Calculations with GPAW 26.7.0 at the PBE level are employed to determine the strain along the line at right angles to a shortest lattice vector under uniaxial stress at which the band gap of MoSeS (single layer) equals 1.551 eV within 0.008 eV. It should be kept in mind that the available settings are limited to -0.8, 0, +0.8 and +1.6 %.

A calculation at +0.8 % provides the starting value of 1.481 eV.

This value is too low, and since a single run cannot show which direction to take, a second run is made at −0.8 %, giving 1.586 eV.

Linear estimation from the two most recent results places the target near −0.27 %. The closest setting on offer is 0 %, where the result is 1.546 eV.

The result is therefore close enough to the target, and the search concluded after three runs.